This section looks for an ionisation energy of 5.85 eV, within 0.05 eV, among 14 films with (11-20) faces. We compute the ionisation energy of each candidate separately, with PBE+D3(BJ) in VASP. All structures were first relaxed with PBEsol. The calculations here used those structures.

Earlier calculations provide the band gap for each candidate, as listed in the table.

| candidate | crystal structure | film | band gap (eV) |
|---|---|---|---|
| SiSn3(11-20) | P3m1 | 8.8 Å, H-capped | 1.17 |
| GaP(11-20) | wurtzite | 5.7 Å | 1.09 |
| GaInSbAs(11-20) | R3m | 4.3 Å | 1.22 |
| InGaZnO4(11-20) | R3m | 8.3 Å | 1.43 |
| GaCuTeS(11-20) | R3m | 4.0 Å | 1.70 |
| Ga2InSb2As(11-20) | P3m1 | 8.6 Å | 0.73 |
| ZnSnSbAs(11-20) | R3m | 10.6 Å | 0.37 |
| Zn3BeSeS3(11-20) | R3m | 9.4 Å | 2.50 |
| SnC(11-20) | wurtzite | 5.3 Å, H-capped | 3.01 |
| Al2BiAs(11-20) | R3m | 8.5 Å | 0.65 |
| MgZnO2(11-20) | P3m1 | 9.8 Å | 2.11 |
| Ga2In3As2P3(11-20) | R3m | 8.2 Å | 1.20 |
| Si3SnC4(11-20) | P3m1 | 8.0 Å | 0.55 |
| AlInAsP(11-20) | P3m1 | 8.2 Å | 1.66 |

Among films with (11-20) faces, earlier results link a larger band gap to a higher ionisation energy in most cases. This guides the search. The search begins with AlInAsP(11-20), which gives an ionisation energy of 5.45 eV. The result is too low. We turn to a larger band gap and choose MgZnO2(11-20) (2.11 eV). It yields 5.68 eV. The last two results define a straight line. It meets the target at a band gap of about 2.44 eV. Zn3BeSeS3(11-20), at 2.50 eV, is nearest among those left. It yields 5.87 eV. This meets the target of 5.85 eV, so the search ends here.